Adjusting pressure in H2C3S2 (P2_1/c) until the lattice parameter c matches the target

Goal: a lattice parameter c of 17.09 Å for H2C3S2 (P2_1/c), within 0.05 Å, by tuning the pressure. Calculations: r2SCAN+D3(BJ) in the unnamed code. My runs have to be done at one of 0, 1.5, 3, 4.5 and 6 GPa.

Run 1 at 0 GPa: 17.96 Å. So far the result is too high. I know that pressure usually shortens the lattice parameters, so the next setting to try was 1.5 GPa. It gave 17.54 Å. The last two runs, joined by a straight line, point to about 3.1 GPa. The closest I can take is 3 GPa, which gives 17.29 Å. The linear estimate from the last two runs is about 4.2 GPa. I used 4.5 GPa, the closest setting, and got 17.10 Å. Good enough: the result is within tolerance, and I made four runs in total.